Searching films that contain magnesium for a chosen work function

Among 13 films that contain magnesium, we looked for a crystal whose work function came to 3.4 eV, to within 0.1 eV, running PBEsol in GPAW for one candidate at a time.

Here is the mean nearest-neighbour distance for each candidate, as known from earlier calculations.

<table>
<tr><th>candidate</th><th>crystal structure</th><th>film</th><th>mean nearest-neighbour distance (Å)</th></tr>
<tr><td>LaMgTi2(111)</td><td>–</td><td>9 Å, Ti at the surface</td><td>2.94</td></tr>
<tr><td>MgCdSe2(11-20)</td><td>R-3m</td><td>5.9 Å</td><td>2.69</td></tr>
<tr><td>Ca5Mg2(110)</td><td>–</td><td>14 Å, Mg at the surface</td><td>3.43</td></tr>
<tr><td>MgGeN2(11-20)</td><td>R-3m</td><td>4.4 Å</td><td>2.00</td></tr>
<tr><td>LiMgPdSn(110)</td><td>F-43m</td><td>6.8 Å</td><td>2.71</td></tr>
<tr><td>MgZr2Hf2Zn(110)</td><td>–</td><td>9 Å, Mg at the surface</td><td>2.85</td></tr>
<tr><td>MgHgS2(110)</td><td>–</td><td>11 Å, Hg at the surface</td><td>2.61</td></tr>
<tr><td>MgTi(110)</td><td>CsCl type</td><td>14.1 Å</td><td>2.77</td></tr>
<tr><td>MgMnGe(100)</td><td>–</td><td>8 Å, Mg at the surface</td><td>2.53</td></tr>
<tr><td>MgIn2Pb3(010)</td><td>–</td><td>10 Å, Mg at the surface</td><td>3.12</td></tr>
<tr><td>CaMgSi4(11-20)</td><td>–</td><td>8 Å, Mg at the surface</td><td>2.62</td></tr>
<tr><td>MgAu(110)</td><td>CsCl type</td><td>20.8 Å</td><td>2.81</td></tr>
<tr><td>CaMg2Cd3Au6(110)</td><td>–</td><td>7 Å, Mg at the surface</td><td>2.85</td></tr>
</table>

For films that contain magnesium, earlier results suggested that when the mean nearest-neighbour distance was larger, the work function was mostly smaller. That steered the choice. We picked MgGeN2(11-20) to start with, and it came out at 4.2 eV. That was too high, so the next crystal had a larger mean nearest-neighbour distance. It was MgMnGe(100), with 2.53 Å, and it gave 4.3 eV. This time the rule of thumb failed. MgMnGe(100) took us further from the target, so the mean nearest-neighbour distance was not all that counted. We kept going. Since the result was above the target, we moved to a larger mean nearest-neighbour distance and took MgIn2Pb3(010) (3.12 Å), which gave 3.7 eV. Going by a straight line through the two latest results, we wanted a mean nearest-neighbour distance near 3.42 Å. That pointed to Ca5Mg2(110), with 3.43 Å, which gave 3.4 eV. Ca5Mg2(110) met the target with 3.4 eV, after four runs.